## Setting the band gap of Ge2N2O (Imm2) by adjusting the biaxial strain in the (100) plane

Aim: find the biaxial strain in the (100) plane at which Ge2N2O (Imm2) has a band gap of 2.616 eV, within 0.020 eV, using PBEsol in VASP 6.6.1. The only available settings are -1, 0, +1 and +2 %.

A first run at +2 % yields 2.482 eV.
The opening run took the outermost setting and fell short of the target. This leaves a single direction open. Moving to 0 % gives 2.666 eV.
A straight line through the last two runs reaches the target at about +0.5 %. The nearest available setting, +1 %, gives 2.587 eV.
The search ends without a match. Of 0 % and +1 %, whose results enclose the target 2.616 eV, +1 % is closer with 2.587 eV, but still outside tolerance. A linear estimate places the target at about +0.6 %.